Search among crystals of space group Pm-3m for a target volume per atom

Sought is the crystal among 14 crystals of space group Pm-3m with a volume per atom of 32.6 Å³, within 0.9 Å³. The volume per atom is calculated one candidate at a time with r2SCAN in VASP. The candidates are listed with their known mean atomic mass.

| candidate | mean atomic mass (u) |
|---|---|
| I | 126.90 |
| Lu | 174.97 |
| Pt3AlC | 124.85 |
| ScPt3Sb | 150.39 |
| Tl | 204.38 |
| La3ScAs4 | 95.17 |
| Na3HSe | 29.79 |
| Sc3ReBi | 106.01 |
| N | 14.01 |
| Sn | 118.71 |
| CaB6 | 14.99 |
| In | 114.82 |
| Pd | 106.42 |
| Ag | 107.87 |

For crystals of space group Pm-3m, earlier calculations indicate that the volume per atom is mostly larger where the mean atomic mass is higher. Candidates are selected with this in mind.

The search starts with Na3HSe, for which 18.1 Å³ is obtained. Since the value is too low, In is calculated next for its higher mean atomic mass of 114.82 u. The result is 28.2 Å³. From a straight line through the two latest results, a mean atomic mass of about 151.86 u is expected. Of the remaining crystals, ScPt3Sb (150.39 u) is nearest, giving 23.1 Å³. ScPt3Sb does not follow the rule of thumb, as its result moved away from the target. The mean atomic mass thus does not account for everything, and the search is continued. Since the value is too low, Tl is calculated next for its higher mean atomic mass of 204.38 u. The result is 32.2 Å³. This matches 32.6 Å³ within the tolerance, so the search is concluded with this crystal.